For Rb2PdI6 (Fm-3m), the strain along [111] under uniaxial stress is sought at which the band gap equals 0.381 eV to within 0.004 eV. The calculations use HSE06+D3(BJ) in the unnamed code. The structures used were those relaxed previously with PBEsol, a separate method. Calculations are possible at -1.5, 0, +1.5 and +3 % and at no other settings.

At 0 %, the first calculation yields 0.356 eV. This is too low. One run does not show which direction to take, so a second run is made at +1.5 %. It gives 0.380 eV. This value meets the tolerance, and no further runs are needed.